The task is to set the strain along [100] under uniaxial stress so that the minimum direct gap of LaTaO4 (Cmc2_1) is 4.811 eV, give or take 0.030 eV. We use HSE06 calculations in VASP 6.6.1. The crystal structures were relaxed with r2SCAN before these calculations. Only the following settings are possible for the runs: -3, -1.5, 0, +1.5 and +3 %.

The first result, at 0 %, is 4.951 eV. This is too high. One run does not show which way to go. So we make a second run at +3 %. It gives 4.740 eV.

A linear estimate from the last two runs gives about +2.0 %. The closest setting we have is +1.5 %. The run there gives 4.820 eV. So the target of 4.811 eV is met within the tolerance. It took three runs.